## Screening crystals of the WC type for a wanted value of minimum optical phonon frequency

Problem: which of 10 crystals of the WC type has a minimum optical phonon frequency of 261.91 cm⁻¹, within 7.00 cm⁻¹? I calculate the minimum optical phonon frequency with PET-OMAD-S in UPET 0.3.1, one candidate at a time. Here is the mean nearest-neighbour distance of each candidate as known from earlier calculations.

\begin{tabular}{lr}
\hline
candidate & mean nearest-neighbour distance (Å) \\
\hline
VSe & 2.479 \\
NbAs & 2.612 \\
MgPt & 2.698 \\
MoSb & 2.709 \\
ZrTe & 2.896 \\
VN & 2.040 \\
WSi & 2.512 \\
ZrS & 2.610 \\
WP & 2.446 \\
ZrSe & 2.720 \\
\hline
\end{tabular}

Among crystals of the WC type, a larger mean nearest-neighbour distance has mostly gone with a lower minimum optical phonon frequency in earlier results, and this guides my choice. First I calculate MoSb: 237.05 cm⁻¹. The value is too low, so the next candidate is MgPt, with a smaller mean nearest-neighbour distance of 2.698 Å. It yields 171.66 cm⁻¹. This is against the rule of thumb: MgPt lies further from the target. Other factors besides the mean nearest-neighbour distance matter, so I keep searching. To bring the value up I need a smaller mean nearest-neighbour distance, so I calculate WSi (2.512 Å) and find 350.40 cm⁻¹. Linear estimate: a mean nearest-neighbour distance of about 2.604 Å. Among the remaining crystals ZrS is closest, with 2.610 Å, and I find 320.82 cm⁻¹. The value is too high, so the next candidate is NbAs, with a larger mean nearest-neighbour distance of 2.612 Å. It yields 261.24 cm⁻¹. That matches the target of 261.91 cm⁻¹ within the tolerance, so I stop here.